The aim is to find a crystal among 12 crystals that contain lithium whose effective hole mass is 1.293 mₑ, accurate to 0.100 mₑ. Candidates are run one at a time with mBJ in VASP 6.6.1. Structures were not relaxed in these runs but taken from a prior relaxation with PBE.

From previous calculations, the minimum direct gap of each candidate is as follows.

| candidate | structure | minimum direct gap (eV) |
|---|---|---|
| LiNbS3 | R3c | 1.228 |
| Li2HfWS6 | R3 | 1.098 |
| RbLiTa2O6 | R3m | 3.927 |
| NaLiNb2O6 | R3 | 3.951 |
| Li16Sb2N8O | R-3 | 3.674 |
| NaLiTe2 | P6_3/mmc | 0.491 |
| Li4PbSe2I2 | P4/mmm | 1.447 |
| Li6AgBiO6 | R-3m | 2.373 |
| Li2WSnO6 | R3 | 3.949 |
| KLiNb2O6 | R3 | 3.421 |
| LiCuHgI4 | P222 | 1.036 |
| LiMg6AlO8 | P4/mmm | 5.823 |

For crystals that contain lithium, previous results suggest that the effective hole mass is usually larger when the minimum direct gap is larger. This steers the search.

We start with RbLiTa2O6, which gives 1.892 mₑ. This is above the target, so we move to a crystal with a smaller minimum direct gap, namely KLiNb2O6 (3.421 eV), which gives 1.984 mₑ. With KLiNb2O6, the result moves further from the target rather than closer, so the minimum direct gap alone cannot guide the search. We keep going. Since the value is too high, a crystal with a smaller minimum direct gap comes next. That is Li6AgBiO6, at 2.373 eV, and it yields 1.259 mₑ. That makes this the crystal we were after, and the search is complete.